In this example we search 10 crystals of space group P6/mmm that contain phosphorus for a Fermi velocity of 8.7 ×10⁵ m/s, allowing 0.2 ×10⁵ m/s, and we calculate the Fermi velocity of one candidate at a time with r2SCAN in VASP. The following table summarises the volume per atom for all candidates, as obtained in earlier calculations.

| candidate | volume per atom (Å³) |
|---|---|
| Ag2P | 17.54 |
| YP2 | 18.65 |
| ScP2 | 16.66 |
| NbP2 | 14.75 |
| ZrP2 | 16.36 |
| MoP2 | 13.84 |
| VP2 | 12.88 |
| HfP2 | 15.90 |
| AlP2 | 15.40 |
| TaP2 | 14.62 |

Within crystals of space group P6/mmm that contain phosphorus, earlier results show that a higher Fermi velocity is mostly found together with a larger volume per atom, and we let this guide the choice.

1. Beginning with HfP2, we find a Fermi velocity of 7.9 ×10⁵ m/s.
2. To raise the result, a candidate with a larger volume per atom is selected: ScP2 (16.66 Å³), giving 8.8 ×10⁵ m/s.

For ScP2 we obtain 8.8 ×10⁵ m/s, which meets the target of 8.7 ×10⁵ m/s, and we stop after two runs.